Finding the biaxial strain in the (0001) plane that gives GaBP2 (P3m1) the wanted minimum direct gap

For GaBP2 (P3m1), we look for the biaxial strain in the (0001) plane at which the minimum direct gap comes to 0.665 eV, allowing 0.020 eV either way. We use LDA in GPAW 26.7.0 for each calculation. We can only run the calculations at the following settings: 0, +1.2, +2.4 and +3.6 %. Values in between are not available.

We start at 0 % and get 0.973 eV.
Here is what we know so far: the first run used the end of the range, and its value is too high. The remaining settings all lie on one side of it. Trying +1.2 % next, we get 0.871 eV.
A straight line through the last two runs reaches the target at about +3.6 %. The nearest setting available is +3.6 %, and it gives 0.655 eV.
This falls within the tolerance, so the search is finished.